Choosing the biaxial strain in the (0001) plane to tune the volume per atom of AlSb (wurtzite)

We searched for the biaxial strain in the (0001) plane that brings the volume per atom of AlSb (wurtzite) to 28.680 Å³ within 0.100 Å³, using PBE in Quantum ESPRESSO. The calculations are limited to -4.5, -3, -1.5 and 0 %.

First result: 30.105 Å³, at 0 %. With the value too high and given that stretching a crystal usually gives it more volume, the search continues at -3 %: 28.726 Å³. At -3 %, 28.726 Å³ meets the target of 28.680 Å³, after two runs.